I want to find which of 15 crystals of space group P-3m1 that contain sulfur has a density of 6.495 g/cm³, within 0.200 g/cm³. I calculate the density one candidate at a time with PET-OMAD-S in UPET 0.3.1. Below are the candidates with their known mean atomic mass.

```
candidate,mean atomic mass (u)
Pb6SeS5,123.5
ZnPb2Te2S,127.8
CaMg2S3,30.8
K3NaS2O8,23.7
CdPb2S3,103.8
Ba2TiVS6,56.6
Ge6SeS5,56.3
Ca2MgS3,33.4
La2SO2,68.4
Cd3SeS2,80.1
Nb4CS2N,57.7
Sn6SeS5,79.3
In3Te2S,105.3
Ba2ZrTiS6,60.6
ZnSn2S3,66.5
```

Earlier results for crystals of space group P-3m1 that contain sulfur show that those with a higher mean atomic mass mostly have a higher density. I use this to guide the choice. My first calculation is for Ba2ZrTiS6. The result is 4.314 g/cm³. That is too low, so I take a crystal with a higher mean atomic mass: CdPb2S3, with 103.8 u. It gives 7.318 g/cm³. Going by a straight line through the last two results, the target lies near a mean atomic mass of 92.0 u. The closest remaining candidate is Cd3SeS2, at 80.1 u, which gives 6.457 g/cm³. The result is close enough to 6.495 g/cm³, which makes this the crystal I was after.